# Matching a wanted Debye temperature within crystals that contain zirconium

The task is to find which of 15 crystals that contain zirconium reaches a Debye temperature of 525 K ±20 K. Candidates are run one by one with rigid-ion Morse in LAMMPS.

Here are the candidates with their volume per atom, taken from earlier calculations:

```
candidate    structure  volume per atom (Å³)
BaZrTi2O7         Imma                 12.63
Sr2ZrTiO6       P4/mbm                 13.11
Ba2SrZr3O9      P4/mmm                 14.64
Zr2TiSiO8        I-4m2                 11.64
ZrMn2GeO6           R3                 11.17
Sr6ZrO8          Fm-3m                 17.72
ZrO2          I4_1/amd                 14.25
Ba4SrZr5O15       Cmmm                 14.70
Zr3GeO8           P2/m                 11.93
BaSrZrSnO6    P4_2/mmc                 14.18
Zr4TiSn3O16       Pmm2                 12.24
ZrSi2GeO8         C2/m                  9.64
Zr2TiSiO8         Cmmm                 11.05
ZrCoO3             R-3                 12.00
ZrSi2GeO8           C2                 16.11
```

The choice uses a trend from earlier results for crystals that contain zirconium: where the volume per atom is larger, the Debye temperature is mostly lower. The first candidate is ZrMn2GeO6, with a Debye temperature of 623 K. Since the value is too high, the next candidate is BaZrTi2O7, whose volume per atom is larger (12.63 Å³). Result: 591 K. A linear estimate from the last two points gives a volume per atom of about 15.64 Å³. ZrSi2GeO8 (C2) (16.11 Å³) is nearest and gives 255 K. A straight line through the last two results puts the target at a volume per atom of about 13.31 Å³. Closest among those left is Sr2ZrTiO6 (13.11 Å³), which gives 607 K. Linear estimate: the target sits at a volume per atom near 13.81 Å³. Of the remaining candidates, BaSrZrSnO6 (14.18 Å³) is closest, giving 540 K. So this one matches 525 K, and the search ends here.